Target: a volume per atom of 29.884 Å³, within 0.700 Å³, among 16 crystals of space group C2/m. Candidates are calculated one at a time with MACE-MPA-0 in MACE 0.3.16.

Candidates, with mean atomic mass as already known:

```
candidate,mean atomic mass (u)
Hf5NbN6,89.12
TiZnTl2S4,81.28
TlBiSeS,131.10
Y3Sc2GaN6,42.53
Mg9Zn2CdO12,27.25
ZnCd5S6,68.32
W2MoSi6,70.24
Ca2SnPbO6,50.21
ZrTi5N6,34.55
Mg2SiGeO6,24.53
Mg5Zn2O7,26.02
Co4NiPdGe2O8,42.13
ZrTaC2,74.05
Ta2Nb5C7,65.04
BaLa2Cl8,63.52
Sr2SnPbO6,59.71
```

For crystals of space group C2/m, earlier results indicate that mean atomic masses and volumes per atom mostly rise together. Candidates are chosen accordingly.

The first candidate is BaLa2Cl8, with a volume per atom of 27.788 Å³. That is too low. Next comes a crystal with a higher mean atomic mass: ZrTaC2, at 74.05 u. It gives 12.034 Å³. The result for ZrTaC2 moved away from the target, against the rule of thumb. Mean atomic mass is not all that counts. The search continues. Since the result is too low, the next candidate has a higher mean atomic mass. This is TlBiSeS, at 131.10 u, and it gives 29.503 Å³. This crystal satisfies the search for 29.884 Å³. Total: three runs.